Objective: identify which of 13 crystals that contain tin has a band gap of 0.95 eV, within 0.10 eV. The band gap is calculated with PBE0@PBE in GPAW 26.7.0, one candidate at a time. Structures: relaxed in advance with PBEsol, not with the method used for these values.

The table below gives the mean atomic mass of every candidate, which is known beforehand.

| candidate | structure | mean atomic mass (u) |
|---|---|---|
| Rb2Sn2Pb2O7 | P-3 | 71.9 |
| GeSn3O8 | I-42m | 46.4 |
| Mg3ZnSn2O8 | R-3m | 36.0 |
| Li2CdSnS4 | Pmn2_1 | 46.7 |
| Mg2SnSe2O2 | Cm | 51.0 |
| Hf3Sn3N8 | R-3m | 71.7 |
| SrSn2PbO6 | P4/mmm | 62.8 |
| Cd5SnSe4S2 | P3m1 | 88.4 |
| Si2SnCO8 | P3m1 | 26.2 |
| MgCdSn2O6 | R3 | 47.0 |
| Ge2SnTe2Se | P3m1 | 99.7 |
| Si3SnO8 | Pmmm | 27.6 |
| Ba2ZrHf3Sn2O12 | Cm | 66.5 |

Earlier results for crystals that contain tin show that a higher mean atomic mass mostly goes with a smaller band gap. This guides the choice among crystals that contain tin.

1. Candidate 1: Si2SnCO8. Result: 5.47 eV.
2. To bring the value down, a crystal with a higher mean atomic mass is taken: Ge2SnTe2Se, at 99.7 u. Its result is 1.01 eV.

This crystal satisfies the requirement, so no further candidates are checked. Total: two runs.